Which share of Ga replaced by Al brings the density of Ga4Sb3P (P-43m) to 3.848 g/cm³, within 0.070 g/cm³? Calculations with HSE06, done in VASP, settle this. The choice of setting is limited to 0, 25, 50, 75 and 100 %.

First run at 50 %. Result: 4.580 g/cm³. Above the target. One point gives no direction. Second run at 100 %: 3.895 g/cm³. This lies within the tolerance. The search is complete after two runs.